# Finding a crystal with a set density of states near the Fermi level among crystals that contain tantalum

This search asks which of 12 crystals that contain tantalum has a density of states near the Fermi level of 0.59 states/eV per atom, within 0.04 states/eV per atom. We calculate the density of states near the Fermi level with PW91 in GPAW, one candidate at a time. All structures use geometries that PBE relaxed beforehand.

The following table gives the known mean atomic mass for all candidates.

```
candidate,structure,mean atomic mass (u)
TaMoN,R3m,97
TiTaRu2,P4/mmm,108
Ba2HfTaO6,P4/mmm,73
Ta3CN2,Amm2,97
TaNbAsP,Imm2,95
HfTaNbC3,I4mm,81
TaVC,P3m1,81
Ba2TaSnO6,P4/mmm,67
TaNbRu2,Pmmm,119
TaRu2W,Pmmm,142
Ta4C5,I4/m,87
TaVS5,I4mm,56
```

Earlier results for crystals that contain tantalum show that those with a higher mean atomic mass mostly have a higher density of states near the Fermi level. This guides the choice among the candidates. TiTaRu2 comes first and gives a density of states near the Fermi level of 0.84 states/eV per atom. To bring the value down, the next candidate is TaNbAsP, with a lower mean atomic mass of 95 u. It gives 0.15 states/eV per atom. To raise the value, the next candidate is TaMoN, with a higher mean atomic mass of 97 u. It gives 0.63 states/eV per atom. That matches the target of 0.59 states/eV per atom within the tolerance, and the search ends after three runs.